Data on Mg3Ag2P2S (P4/mmm): pressure and the resulting density

The question is which pressure gives Mg3Ag2P2S (P4/mmm) a density of 5.24 g/cm³, within 0.04 g/cm³. It is answered by calculations with PET-OMAD-S, carried out in UPET 0.3.1. Calculations are available only at the following settings: 0, 4, 8, 12 and 16 GPa.

At 0 GPa, the first run yields 4.52 g/cm³.

Because pressure raises the density, a value that is too low points the search towards 8 GPa, where the result is 4.91 g/cm³.

The last two runs, joined by a straight line, point to about 14.8 GPa. The nearest setting that can be used is 16 GPa, giving 5.22 g/cm³.

The result agrees with the target of 5.24 g/cm³ within the tolerance, so the search stops here.